We are looking for a crystal among 13 elemental crystals whose c-axis product of resistivity and mean free path is 7.768 ×10⁻¹⁶ Ω m², give or take 0.500 ×10⁻¹⁶ Ω m². Each candidate is calculated separately with PBEsol in ABINIT. For each candidate, the volume per atom is known from previous calculations:

```
candidate,structure,volume per atom (Å³)
Zr,hcp,22.47
Tl,hcp,28.65
Mg,hcp,22.54
Rb,I4/mmm,86.55
Y,hcp,31.39
Al,hcp,16.27
Li,hcp,20.24
Re,hcp,14.55
Sc,hcp,23.66
Ca,hcp,40.75
In,I4/mmm,25.57
Hf,hcp,21.64
Os,hcp,13.88
```

For elemental crystals, earlier results suggest that the volume per atom and the c-axis product of resistivity and mean free path rise together: a larger volume per atom mostly means a larger c-axis product of resistivity and mean free path. The choice of candidate follows this rule.

1. Our first candidate, Al, gives a c-axis product of resistivity and mean free path of 4.438 ×10⁻¹⁶ Ω m².
2. To bring the result up, we choose In, whose volume per atom of 25.57 Å³ is larger. Its result is 7.522 ×10⁻¹⁶ Ω m².

With this result, the crystal we were after has been found.